## Finding the share of Sb replaced by Sn at which Ga3InSb4 (Amm2) reaches a set lattice parameter b

Problem: at which share of Sb replaced by Sn does the lattice parameter b of Ga3InSb4 (Amm2) reach 8.9505 Å, within 0.0050 Å? Calculations with PBE in VASP answer this. The setting must be one of 0, 6.25, 12.5 and 25 %, as no other runs are possible.

Run one is made at 6.25 % and gives 8.9649 Å. The result lies above the target. To find the direction, a second run is made at 12.5 %: 8.9691 Å. The value moved away from the target. Going the other way, to 0 %, gives 8.9514 Å. Here the result meets the target of 8.9505 Å within the tolerance, and the search is finished.